## Screening crystals of space group P1 that contain nitrogen by band gap

To identify, among 15 crystals of space group P1 that contain nitrogen, a crystal with a band gap of 1.62 eV to within 0.10 eV, PBE calculations in VASP are carried out for one candidate after another. For each candidate the volume per atom has been computed before, and the results are set out here.

<table>
<tr><th>candidate</th><th>volume per atom (Å³)</th></tr>
<tr><td>Al3GaIn2N6</td><td>12.375</td></tr>
<tr><td>In6Sb2As2PN</td><td>28.267</td></tr>
<tr><td>SiGe4SnN8</td><td>11.893</td></tr>
<tr><td>Al5BN6</td><td>10.109</td></tr>
<tr><td>Ta3Nb3P2N4</td><td>12.749</td></tr>
<tr><td>MgSiGeSnN4</td><td>12.916</td></tr>
<tr><td>HfSi2PbN4O2</td><td>14.826</td></tr>
<tr><td>Mg3ZnGe2Sn2N8</td><td>13.079</td></tr>
<tr><td>Sc2AlIn3N6</td><td>14.548</td></tr>
<tr><td>MgZn3Ge2Sn2N8</td><td>12.918</td></tr>
<tr><td>ScGaIn2N4</td><td>14.593</td></tr>
<tr><td>MgZn3Si2Ge2N8</td><td>11.211</td></tr>
<tr><td>Mg4SiGe2SnN8</td><td>12.266</td></tr>
<tr><td>In4As2PN</td><td>24.894</td></tr>
<tr><td>Zr2Zn4SiGeN8</td><td>12.527</td></tr>
</table>

Which candidate to try is decided with reference to crystals of space group P1 that contain nitrogen, for which earlier work shows that a larger volume per atom is mostly accompanied by a smaller band gap.

1. The first candidate is Mg4SiGe2SnN8, whose band gap comes out at 2.43 eV.
2. The next candidate, HfSi2PbN4O2, has a larger volume per atom, namely 14.826 Å³, since the last result was too high. Its value is 1.48 eV.
3. The two most recent results, taken as lying on a straight line, indicate a volume per atom of approximately 14.449 Å³. Sc2AlIn3N6, with 14.548 Å³, is closest to this and yields 1.67 eV.

The target of 1.62 eV is matched to within the tolerance, and the search among the crystals stops here.